## A search among crystals of three elements for a given minimum direct gap

To find a crystal among 12 crystals of three elements whose minimum direct gap equals 6.930 eV within 0.200 eV, we calculated the minimum direct gap candidate by candidate using B3LYP in the unnamed code. Structural relaxation had been carried out separately with PBE before the properties were computed.

The known values of the mean atomic mass for the candidates are collected in the following table.

```
candidate  structure  mean atomic mass (u)
CdSnO3            Cm                    56
CoCO3           R-3c                    24
Zr3HfO8        P-4m2                    48
Li2TiF6     P4_2/mnm                    20
Cu2GeS3           Cc                    49
V2Cd2O7         C2/m                    40
NiCO3           R-3c                    24
Na2SO4          Cmcm                    20
HfSi6C7          R3m                    31
Zr3HfO8         Immm                    48
CdSiO3            Cm                    38
Y2Si2O7         C2/m                    31
```

Earlier results for crystals of three elements show that those with a higher mean atomic mass mostly have a smaller minimum direct gap, and this trend guided the choice among the candidates. The search started with Zr3HfO8 (P-4m2), whose minimum direct gap comes out as 6.062 eV. This is below the target, so we turned to a crystal with a lower mean atomic mass, namely V2Cd2O7 (40 u), which gives 4.432 eV. Unexpectedly in light of the rule of thumb, V2Cd2O7 brings the value further from the target, implying that more than the mean atomic mass is involved. We then continued the search. As the value lies below the target, the search continued with NiCO3, which has a lower mean atomic mass of 24 u and gives 5.326 eV. As the value lies below the target, the search continued with Li2TiF6, which has a lower mean atomic mass of 20 u and gives 6.816 eV. This crystal is therefore the one sought, and the search ended after four runs.